### Finding the pressure at which AlB3P2N2 (R3m) reaches a given band gap

At what pressure does the band gap of AlB3P2N2 (R3m) reach 0.797 eV, to within 0.007 eV? We answer this with calculations using PBE in CP2K. Only the settings 0, 3, 6 and 9 GPa are open to calculation, so the search proceeds over this list alone.

At 0 GPa, the starting point, the result is 0.931 eV.
The value from the first run, made at an extreme setting, is too high. Because no setting lies further out on that side, the search must turn toward the others, and the next run, with 3 GPa, gives 0.886 eV.
The straight line through the two latest runs meets the target at about 8.9 GPa. Taking the nearest available setting, 9 GPa, we find 0.798 eV.
This falls within the tolerance, and with it the search ends after three runs in all.